The question is which pressure brings the lattice parameter a of AgCNO (P2_1/m) to 3.181 Å, within 0.010 Å. Calculations with rev-vdW-DF2 in VASP 6.6.1 answer it. The available settings are 0, 1.5, 3 and 4.5 GPa. No others can be run.

The first run, at 1.5 GPa, gives 3.239 Å. So far the result is too high. Since pressure usually shortens the lattice parameters, the next setting is 4.5 GPa. It gave 3.126 Å. Fitting a straight line to the last two points puts the target at about 3.0 GPa. The run at 3 GPa, the nearest option, gives 3.175 Å. The search is done. The setting 3 GPa gives 3.175 Å, which meets the target.